Tuning the mean nearest-neighbour distance of CoPt (WC type) by thickness of a film with (11-20) faces

Here we look for the thickness of a film with (11-20) faces at which the mean nearest-neighbour distance of CoPt (WC type) equals 2.4927 Å, within 0.0007 Å, based on MACE-MPA-0 calculations in MACE. Runs are available only at the following settings: 5.4, 6.7, 8 and 9.4 Å.

The search starts at 6.7 Å, which gives 2.4909 Å.

Too low so far. To find out which way to move, a second run is done at 8 Å, with a result of 2.4926 Å.

That is within the tolerance of the target, so the search ends after two runs in total.